## Finding the strain along [001] under uniaxial stress that gives MgAl4CuO8 (F-43m) a chosen uniaxial stress

My aim was to find the strain along [001] under uniaxial stress for which the uniaxial stress of MgAl4CuO8 (F-43m) comes to 1.686 GPa with an accuracy of 0.300 GPa. I did this with MACE-MPA-0 in MACE. The settings available to me were -2, -1, +1 and +2 %, and no others.

My first run, at -1 %, gave -1.452 GPa.
Because more stretching needs more tensile stress, and my value was too low, I tried +2 % next and obtained 3.026 GPa.
I drew a straight line through my last two results, which crosses the target near +1.1 %. The nearest setting available was +1 %, giving 1.503 GPa.
Because this result is within the tolerance of the target, I did not need any further runs.